Problem: at which share of As replaced by P does the lattice parameter c of Al3SbAs2 (I-4m2) reach 17.5918 Å, within 0.0200 Å? We answer this with calculations using PET-OMat-S in UPET. Only the settings 0, 25, 50, 75 and 100 % are available for the calculations.

Start with a run at 0 %. This gives 17.7115 Å. The first setting lies at the end of the range. Its value is too high. So the search continues on the one side that is left, with 50 %. This gives 17.4772 Å. The linear estimate is 26 %. Of the available settings, 25 % is nearest. It yields 17.5941 Å. The tolerance is met. The search took three runs.